**Search over share of O replaced by Se for a target density in CaO (rock salt)**

At which share of O replaced by Se does the density of CaO (rock salt) come to 3.46 g/cm³, within 0.01 g/cm³? Calculations with PET-OMAD-S in UPET are used to answer this. Runs are possible at 0, 25, 50, 75 and 100 % only, so the answer has to be one of these settings.

The first run, at 100 %, gives 3.91 g/cm³. With the first setting already at the limit of the range and its result too high, every remaining candidate lies on one side. Next in line is 75 %, with a result of 3.76 g/cm³. From a linear estimate through the last two runs, the target lies near 25 %, so the next run is at 25 %, the closest setting available. It gives 3.49 g/cm³. Moving in the right direction but falling short, the search continues at 0 %, which gives 3.44 g/cm³. Since the target of 3.46 g/cm³ falls between the results for 0 % and 25 %, and no setting lies between these two, no run can meet the tolerance. Setting 0 % gives the closest value, 3.44 g/cm³. Interpolating linearly, the target would be reached at about 10 %.